Among 12 crystals that contain phosphorus, one is sought whose band gap is 0.97 eV, within 0.06 eV. Each candidate is calculated in turn, using revPBE in GPAW. The geometry of each crystal was relaxed beforehand, using PBE.

For each candidate, the known mean atomic mass is listed below.

| candidate | structure | mean atomic mass (u) |
|---|---|---|
| Ga6Sb2AsP3 | C2 | 69.1 |
| Al2SbP | Cm | 51.7 |
| B2PN | P-4m2 | 16.7 |
| BaFe2AsP | I4mm | 71.0 |
| Na6SbPS8 | P-4 | 34.2 |
| AlInAsP | Pmm2 | 61.9 |
| GaInP2 | P3m1 | 61.6 |
| B4SbAs2P | P-42m | 43.2 |
| Ga4As3P | Pmm2 | 66.8 |
| Ca2Cd2AsPCl2 | Pmm2 | 60.2 |
| In4SbAs2P | P-42m | 95.2 |
| K2NaGaP2 | Ibam | 38.8 |

Earlier work on crystals that contain phosphorus gives a rule. A higher mean atomic mass mostly means a smaller band gap. The search follows this rule.

The search starts with GaInP2. It gives 0.61 eV.

The result is too low. The next candidate is Al2SbP, with a lower mean atomic mass of 51.7 u. It gives 0.90 eV.

A linear estimate from the last two results places the target near a mean atomic mass of 49.3 u. The closest remaining candidate is B4SbAs2P (43.2 u). It gives 0.92 eV.

That matches the target. No further crystal needs to be checked.